The task is to find which of 16 crystals of space group I-4m2 has a mean nearest-neighbour distance of 2.779 Å, within 0.030 Å. We calculate the mean nearest-neighbour distance one candidate at a time with PET-OMat-S in UPET 0.3.1.

Each candidate's mean atomic mass is already known and appears below.

| candidate | mean atomic mass (u) |
|---|---|
| Cd5Te3Se2 | 110 |
| AlGa2P2N | 40 |
| InGeSbTe4 | 117 |
| Ga3SbAs2 | 80 |
| Cd5SeS4 | 77 |
| Al3P2N | 26 |
| Si4C | 25 |
| Al2TlP3 | 59 |
| Al2InSbP2 | 59 |
| Ga2TlAs3 | 95 |
| ErNbO4 | 54 |
| KLiZnS2 | 35 |
| CoNi2Si3Ge3 | 53 |
| TiNbCN | 42 |
| InGeBiTe4 | 130 |
| SnBi2Te4 | 150 |

Earlier results show a trend within crystals of space group I-4m2. A higher mean atomic mass mostly comes with a larger mean nearest-neighbour distance, which points to the next candidate. The first calculation, for TiNbCN, returns a mean nearest-neighbour distance of 2.156 Å. The result falls short of the target. We move to a higher mean atomic mass and take Cd5Te3Se2 (110 u), which yields 2.784 Å. With 2.784 Å, Cd5Te3Se2 satisfies the target of 2.779 Å. We stop after two runs.